### Screening crystals of four elements by minimum direct gap

We are looking among 9 crystals of four elements for one with a minimum direct gap of 0.97 eV, give or take 0.07 eV. Candidates are calculated one by one with TPSS in VASP 6.6.1. Before these calculations, the structures were relaxed with a different method, HSE06. Here is the known mean atomic mass for every candidate.

```
candidate	mean atomic mass (u)
ZrHf2TiO8 (C2/m)	52
Ba2HfTiO6 (P4/mmm)	60
ZnHg2PbTe4 (R3m)	148
ZnCdSi2As4 (I-4)	67
ZnHg2PbSe4 (R3m)	124
BaSrPb2O6 (Imm2)	74
AlBPN (P3m1)	21
CdCu2SiTe4 (I-42m)	97
ZnHg2PbS4 (R3m)	100
```

Within crystals of four elements, the minimum direct gap is mostly smaller when the mean atomic mass is higher, based on earlier results. We lean on that here.

1. The first candidate is BaSrPb2O6, and its minimum direct gap comes out at 0.49 eV.
2. We fell short, so the next pick has a lower mean atomic mass. That is ZrHf2TiO8, with 52 u, giving 2.69 eV.
3. The straight line through the two most recent results hits the target at about 69 u in mean atomic mass. Nearest remaining is ZnCdSi2As4, at 67 u, giving 1.01 eV.

That matches the target of 0.97 eV, and the search ends with this crystal.